The search covers 15 crystals that contain tellurium. Sought: a bulk modulus of 63.88 GPa within 1.00 GPa, calculated with Stillinger-Weber in LAMMPS, one candidate per run.

Earlier calculations give the following mean nearest-neighbour distance for the candidates.

```
candidate,mean nearest-neighbour distance (Å)
Zn2TeSe (Cm),2.5123
ZnHg4Te5 (Imm2),2.7350
Zn6Te4SeS (P-4m2),2.5374
Zn3Cd4HgTe8 (C2),2.6970
Zn2Hg2TeSe2S (R3m),2.5098
ZnHg6Te6Se (R3m),2.7318
ZnCd3TeSeS2 (Pm),2.5203
Hg8Te4Se3S (P3m1),2.6463
Zn4Te3Se (P-43m),2.5430
CdHg3Te4 (P-43m),2.7985
Zn4Cd8Te4Se5S3 (P1),2.5312
HgCdTe2 (R3m),2.7993
ZnCd2TeSeS (Pmm2),2.5425
Cd5Te2Se2S (Imm2),2.6442
Hg2TeSe (P-4m2),2.6857
```

Guide for the search: in crystals that contain tellurium, earlier results pair a larger mean nearest-neighbour distance mostly with a lower bulk modulus.

First run on ZnHg6Te6Se: 46.20 GPa.

Being below the target, this result points to a crystal with a smaller mean nearest-neighbour distance. Zn4Te3Se, whose mean nearest-neighbour distance is 2.5430 Å, gives 64.33 GPa.

The target was 63.88 GPa, and this crystal meets it. Search stopped after two runs.